The aim is to find, among 15 crystals that contain aluminium, one with a minimum direct gap of 4.97 eV, to within 0.20 eV. The minimum direct gap is calculated with RPBE in VASP 6.6.1, one candidate at a time. The geometries used were relaxed with PBEsol in advance.

The table gives the known mean atomic mass for every candidate.

```
candidate     structure  mean atomic mass (u)
ScAlN2             P3m1                  25.0
Al6Sb3AsP2         Pmm2                  55.3
AlBiO3              R3c                  56.8
Y6ScAlN8           C2/m                  44.8
Al3Ga2Sb5            C2                  82.9
ScAlN2             R-3m                  25.0
Al4Ga4Sb3As5         Pm                  70.4
ScAlO3              R3c                  24.0
Al3As2P          Cmc2_1                  43.6
ScAlN2         I4_1/amd                  25.0
ScHf2AlO7            C2                  49.2
Al2SiO5            C2/c                  20.3
Al2InAsP2          P3m1                  50.9
TaAlO4             C2/c                  45.3
YAlN2              P3m1                  36.0
```

In crystals that contain aluminium, as earlier results show, a smaller minimum direct gap mostly accompanies a higher mean atomic mass. The search uses this as a guide. The first candidate is AlBiO3, with a minimum direct gap of 3.11 eV. Below target. Next is Al3As2P, whose mean atomic mass is lower, at 43.6 u. It returns 2.07 eV. Against the rule of thumb, Al3As2P lands further from the target. The mean atomic mass alone does not decide the outcome, and the search goes on. As the value is below the target, Al2SiO5 is chosen next for its lower mean atomic mass of 20.3 u. It yields 5.97 eV. As the value is above the target, YAlN2 is chosen next for its higher mean atomic mass of 36.0 u. It yields 2.66 eV. The last result is too low, so a crystal with a lower mean atomic mass comes next: ScAlO3, at 24.0 u. It gives 4.93 eV. The result is close enough to the target, and the search among crystals stops here.